## Finding the right biaxial strain in the (001) plane for a chosen volume per atom in K2NaCl3 (I4/mmm)

For K2NaCl3 (I4/mmm), the aim is a volume per atom of 27.738 Å³, within 0.080 Å³. The question is what biaxial strain in the (001) plane gets there, and vdW-DF-cx calculations in SIESTA answer it. The search is confined to -3, -2, -1 and 0 %, as these are the only settings at which runs can be made.

Starting at 0 %, the calculation gives 28.808 Å³. It is well established that stretching a crystal usually gives it more volume. Given that the current value is too high, -1 % is the natural next choice, and it yields 28.293 Å³. A linear estimate puts the target at about -2.1 %. With -2 % as the closest available setting, the calculation returns 27.776 Å³. This lands close enough to the target of 27.738 Å³, and the search stops there.